Target: a density of 6.09 g/cm³ for SiO2 (rutile), to within 0.10 g/cm³. Variable: share of Si replaced by Ge. Calculations: PBEsol, VASP. Calculations are available only at 0, 25, 50, 75 and 100 %.

The first run, at 0 %, gives 4.23 g/cm³. The value from the first run, taken at the outermost setting, was too low. This left one side of the range open, and 25 % was tried next, with the result 4.78 g/cm³. A straight line through the last two runs reaches the target at about 85 %. The nearest available setting is 75 %, which gives 5.74 g/cm³. The straight line through the previous two results meets the target at roughly 93 %, so the next run is at 100 %, the closest setting available. It gives 6.14 g/cm³. This meets the target within the tolerance. No further runs were made.